Tuning the density of B2PN (P-4m2) by strain along [001] under uniaxial stress

Which strain along [001] under uniaxial stress gives B2PN (P-4m2) a density of 3.08 g/cm³? The tolerance is 0.01 g/cm³. Runs with r2SCAN in VASP settle this. Runs are available only at the following settings: 0, +1.5, +3 and +4.5 %.

At 0 % the result is 3.18 g/cm³.
It is known that stretching a crystal usually lowers its density. The value reached so far is too high. The next run therefore uses +1.5 %. Its result is 3.15 g/cm³.
A straight line through the two latest points reaches the target at roughly +5.0 %. The setting +4.5 % comes closest. The run there gives 3.08 g/cm³.
This value counts as a match for the target of 3.08 g/cm³. The search ends here.

The following table records each run described above, from first to last.

| strain (%) | density (g/cm³) |
|---|---|
| 0 | 3.18 |
| 1.5 | 3.15 |
| 4.5 | 3.08 |